### A search of ruthenium-doped crystals by gap between filled and empty levels

I used r2SCAN in the unnamed code to find which of 14 ruthenium-doped crystals reaches a gap between filled and empty levels of 1.336 eV. The tolerance was 0.050 eV, and each run covered one candidate.

From earlier calculations we have the distance to the site's neighbours for each candidate:

```
candidate   crystal structure                      defect  mean distance to neighbours (Å)
FePS                   P2_1/c  Ru-doped, cell of 36 atoms                           2.3132
InN                  wurtzite  Ru-doped, cell of 48 atoms                           1.9672
SnO2                 P4_2/mnm  Ru-doped, cell of 24 atoms                           2.0074
Ta3N5                    Cmcm  Ru-doped, cell of 48 atoms                           2.0636
ZrO2                 P4_2/nmc  Ru-doped, cell of 48 atoms                           1.9651
MgTa2O6              P4_2/mnm  Ru-doped, cell of 36 atoms                           1.9558
AlGa2InAs4                R3m  Ru-doped, cell of 48 atoms                           2.3916
LiLa2FeO6                 R-3  Ru-doped, cell of 40 atoms                           1.9367
CuSbS2                   Pnma  Ru-doped, cell of 32 atoms                           2.3621
SnS2                    Fd-3m  Ru-doped, cell of 24 atoms                           2.4022
YTaO4                    P2/c  Ru-doped, cell of 24 atoms                           1.9776
Al2O3                    R-3c  Ru-doped, cell of 70 atoms                           2.0281
LiTaO3                    R3c  Ru-doped, cell of 40 atoms                           2.1284
KNbO3                    Amm2  Ru-doped, cell of 40 atoms                           1.9782
```

The choice was guided by earlier results for ruthenium-doped crystals. In those, a larger distance to the site's neighbours mostly came with a smaller gap between filled and empty levels. I started with Ru-doped InN, which gives 0.000 eV. This falls short. Ru-doped MgTa2O6 has a smaller distance to the site's neighbours, 1.9558 Å, so I tried it next. It gives 1.360 eV. This is the one. The search among the crystals stops here.